## Choosing the number of layers at which CdH2O2 (P-3m1) attains a required effective electron mass

This section looks for the number of layers at which the effective electron mass of CdH2O2 (P-3m1) comes to 0.282 mₑ (to within 0.005 mₑ). The calculations use optB88-vdW in CP2K. A run may be requested at 1, 2, 3 and 4 layers, but not at any other setting.

Starting at 3 layers, we obtain 0.296 mₑ.

Too high, then. Since one run alone does not indicate the direction, we make a second at 4 layers and obtain 0.284 mₑ.

That is close enough to the target to count, and the search ends here.